### Reaching a target mean nearest-neighbour distance for TiO2 (C2/m) by varying the biaxial strain in the (001) plane

This section asks which biaxial strain in the (001) plane gives TiO2 (C2/m) a mean nearest-neighbour distance of 1.872 Å, within 0.002 Å. Each run is a PET-OMat-S calculation in UPET. Runs are only possible at the following settings: -1.5, 0, +1.5 and +3 %.

We start at +3 %, which gives 1.887 Å. It is well established that stretching a crystal usually moves its atoms apart. With the current value too high, the sensible next choice is 0 %, and it yields 1.866 Å. A linear estimate from the last two results puts the target near +0.9 %. We therefore run at +1.5 %, the closest available setting, and obtain 1.877 Å. Between 0 % and +1.5 %, which sit next to each other among the available settings, the result crosses the target of 1.872 Å. Neither one falls within the tolerance, though, so the search stops without a match. +1.5 % comes closest with 1.877 Å, and a straight line between the two would hit the target near +0.8 %.